The search covers 12 crystals that contain tungsten. Its aim is a density of states near the Fermi level of 0.66 states/eV per atom, within 0.02 states/eV per atom. Each step is one calculation with PBE in GPAW.

Earlier calculations give the mean nearest-neighbour distance of each candidate. The table lists these values.

```
candidate          mean nearest-neighbour distance (Å)
Co3Pt2W5 (P4/mmm)                               2.6421
AuW (CsCl type)                                 2.8029
VWB2 (Pmm2)                                     2.0133
Zr2WC3 (I4/mmm)                                 2.2254
ReW (Cmmm)                                      2.7155
HfWS8 (P422)                                    2.2745
WB (Cmcm)                                       2.0991
TaW (P2/m)                                      2.7493
TaNbW2 (Pmmm)                                   2.8001
WMo6 (C2/m)                                     2.7356
TiWN2 (P4/mmm)                                  2.1465
HfWSe8 (P422)                                   2.5923
```

The choice of candidate follows a rule for crystals that contain tungsten. In earlier results, a larger mean nearest-neighbour distance mostly came with a higher density of states near the Fermi level.

The first candidate is HfWS8. Its density of states near the Fermi level comes out as 0.30 states/eV per atom. A result that is too low calls for a larger mean nearest-neighbour distance. The candidate Co3Pt2W5 has 2.6421 Å. It yields 0.66 states/eV per atom. This result meets the target of 0.66 states/eV per atom. The search ends with this crystal.